Suppose we need the band gap of SiO2 (P3_221) to be 7.66 eV, to within 0.01 eV. At which biaxial strain in the (0001) plane does that happen? Calculations with HSE06@PBE in GPAW 26.7.0 can tell us. One detail to keep in mind is that the crystal structures were relaxed with PBEsol before these calculations were made. You cannot pick any value you like here. Runs are possible at -0.5, 0, +0.5 and +1 %, and at no other settings.

As a first run, we take -0.5 %. This gives 7.72 eV.

The first run already used a setting at the end of the range, and its value came out too high. That leaves only the settings on one side of it, so the next run uses +0.5 %. It gives 7.66 eV. We are now within the tolerance, which ends the search after two runs.